Goal: a maximum zone-centre phonon frequency without LO shift of 252 cm⁻¹, within 20 cm⁻¹, among 11 crystals of three elements. Candidates are calculated singly with PBEsol+U in VASP.

Earlier calculations give the volume per atom of each candidate:

| candidate | structure | volume per atom (Å³) |
|---|---|---|
| ZnCdO2 | P4/mmm | 11.27 |
| ZnPbTe2 | P-4m2 | 35.82 |
| WMoO6 | Fm-3m | 13.69 |
| CaMoN2 | P6_3/mmc | 11.05 |
| VCu3Se4 | P-43m | 21.47 |
| SrMoO3 | cubic perovskite | 12.46 |
| TiSiO4 | I-4m2 | 10.26 |
| MoPbO3 | cubic perovskite | 12.58 |
| FeSbI | Pmn2_1 | 21.52 |
| Zn2TeSe | P3m1 | 24.43 |
| TiSnO4 | I-4m2 | 12.87 |

Guide for the search: in earlier results for crystals of three elements, a larger volume per atom mostly came with a lower maximum zone-centre phonon frequency without LO shift.

First comes MoPbO3, whose maximum zone-centre phonon frequency without LO shift is 607 cm⁻¹.

This is too high, so the next candidate has a larger volume per atom: FeSbI, at 21.52 Å³. It gives 266 cm⁻¹.

Its value matches the target of 252 cm⁻¹ within the tolerance, so this is the crystal we were looking for.